Using r2SCAN in the unnamed code, the effective hole mass is calculated for candidates from 9 crystals that contain magnesium in turn until one lies within 0.040 mₑ of 1.273 mₑ.

Earlier calculations provide the minimum direct gap of all candidates. They are collected in the table below.

```
candidate    structure  minimum direct gap (eV)
MgHgS2              Cm                      1.5
Mg2GeSnS6           R3                      1.7
Mg2Cd3Sn3O8         C2                      1.4
MgSnSe3            R-3                      0.8
MgHgS2            P3m1                      1.2
La4MgS6O        P6_3mc                      3.3
CsMgBr3       P6_3/mmc                      4.9
Mg2ZnCdTe4        P3m1                      1.7
Mg2Zn2CdS5       I-4m2                      2.6
```

The choice is guided by earlier results for crystals that contain magnesium: a larger effective hole mass is mostly found where the minimum direct gap is larger.

Mg2GeSnS6 is calculated first and gives 0.770 mₑ.

Since the value is below the target, a crystal with a larger minimum direct gap is chosen next. This is La4MgS6O (3.3 eV), which gives 0.886 mₑ.

The result is too low, so the next candidate has a larger minimum direct gap: CsMgBr3, at 4.9 eV. It gives 1.442 mₑ.

The search ends without a match. Judging from the results so far and the rule guiding the search, the wanted crystal should have a minimum direct gap between 3.3 eV and 4.9 eV, but none of the remaining candidates falls in that range. The closest result was that of CsMgBr3, at 1.442 mₑ.